This search asks which of 11 crystals that contain zirconium has a density of states near the Fermi level of 1.276 states/eV per atom, within 0.040 states/eV per atom. We calculate the density of states near the Fermi level with PBEsol in VASP, one candidate at a time. Earlier calculations give the mean nearest-neighbour distance of each candidate, listed below.

```
candidate           mean nearest-neighbour distance (Å)
ZrNiPd2Ge4 (Pm)                                  2.4560
ZrNbSi2Ge2 (C2)                                  2.6300
ZrRuB (P-62m)                                    2.4039
ZrInCdNi2 (Cmmm)                                 2.5737
ZrBr2 (fluorite)                                 2.8564
LuYZrTa (Pmm2)                                   3.0634
Zr2Ru3MoSi3 (Amm2)                               2.5167
ZrNb4C2N3 (R3m)                                  2.2017
ZrTi2CN2 (P3m1)                                  2.1556
ZrVSi2 (Pmmm)                                    2.6374
Zr6ZnNi (Pm-3)                                   2.7365
```

Among crystals that contain zirconium, a larger mean nearest-neighbour distance mostly goes with a higher density of states near the Fermi level, according to earlier results. The search uses this to pick candidates.

1. The search begins with ZrTi2CN2, which gives 0.371 states/eV per atom.
2. Since the value is too low, we move to a larger mean nearest-neighbour distance and calculate ZrVSi2 (2.6374 Å), which yields 0.734 states/eV per atom.
3. To raise the value, the next candidate is ZrBr2, with a larger mean nearest-neighbour distance of 2.8564 Å. It gives 1.938 states/eV per atom.
4. From a straight line through the last two points, the target lies at a mean nearest-neighbour distance near 2.7360 Å. The nearest remaining crystal, Zr6ZnNi at 2.7365 Å, returns 1.288 states/eV per atom.

This crystal reaches the target of 1.276 states/eV per atom within the tolerance, and the search stops.